The goal is a Fermi velocity of 6.90 ×10⁵ m/s for WN (WC type), give or take 0.01 ×10⁵ m/s. The question is what biaxial strain in the (0001) plane gets there. We use optB88-vdW calculations in CP2K to find out. Runs were possible at a fixed set of settings only. These were -1.2, 0, +1.2 and +2.4 %.

A first calculation at +1.2 % gives 6.87 ×10⁵ m/s.
The result is below the target. We need a second point to learn the direction. At -1.2 %, we get 7.06 ×10⁵ m/s.
The runs at -1.2 % and +1.2 % bracket the target. The next run is at 0 %, between them. The result is 6.92 ×10⁵ m/s.
The best the search can offer is 0 %, with 6.92 ×10⁵ m/s. It is not within the tolerance. The target of 6.90 ×10⁵ m/s lies between the results for the neighbouring settings 0 % and +1.2 %. On a straight line between those results, it would be reached at about +0.5 %.